**Screening films that contain iron for a target net spin moment per atom**

Among 10 films that contain iron, the aim is a net spin moment per atom of 1.2 μB within 0.1 μB. Candidates are calculated one after another with PBEsol in VASP 6.6.1.

The table below lists the density of states near the Fermi level of each candidate, taken from earlier calculations.

```json
[
  {"candidate": "FeMo2(11-20)", "crystal structure": "CdI2 type", "film": "10.9 Å", "DOS within 0.2 eV of the Fermi level (states/eV per atom)": 0.851},
  {"candidate": "MgFeO2(11-20)", "crystal structure": "R-3m", "film": "7.4 Å", "DOS within 0.2 eV of the Fermi level (states/eV per atom)": 0.360},
  {"candidate": "Ga2Fe3Ru3(110)", "crystal structure": "–", "film": "8 Å, Ru at the surface", "DOS within 0.2 eV of the Fermi level (states/eV per atom)": 1.010},
  {"candidate": "Fe3Pd(111)", "crystal structure": "Cu3Au type", "film": "8.5 Å", "DOS within 0.2 eV of the Fermi level (states/eV per atom)": 1.161},
  {"candidate": "FeNiCu(11-20)", "crystal structure": "P3m1", "film": "5.0 Å", "DOS within 0.2 eV of the Fermi level (states/eV per atom)": 0.914},
  {"candidate": "Fe4CoPt5(110)", "crystal structure": "P4/mmm", "film": "5.7 Å", "DOS within 0.2 eV of the Fermi level (states/eV per atom)": 1.136},
  {"candidate": "MgFeCoO3(001)", "crystal structure": "–", "film": "13 Å, Co at the surface", "DOS within 0.2 eV of the Fermi level (states/eV per atom)": 0.733},
  {"candidate": "Fe3Co5Pd2(110)", "crystal structure": "–", "film": "10 Å, Pd at the surface", "DOS within 0.2 eV of the Fermi level (states/eV per atom)": 0.896},
  {"candidate": "FeGe(001)", "crystal structure": "P2_13", "film": "4.6 Å", "DOS within 0.2 eV of the Fermi level (states/eV per atom)": 0.895},
  {"candidate": "FeCo5(001)", "crystal structure": "P2/m", "film": "12.0 Å", "DOS within 0.2 eV of the Fermi level (states/eV per atom)": 1.065}
]
```

Guiding the choice is a trend seen in earlier results for films that contain iron: a higher density of states near the Fermi level mostly goes with a larger net spin moment per atom. The first candidate is Fe4CoPt5(110), with a net spin moment per atom of 1.6 μB. The next candidate, FeNiCu(11-20), has a lower density of states near the Fermi level (0.914 states/eV per atom), as the last result was too high. It gives 1.1 μB. This is the crystal that was looked for, and the search ends here.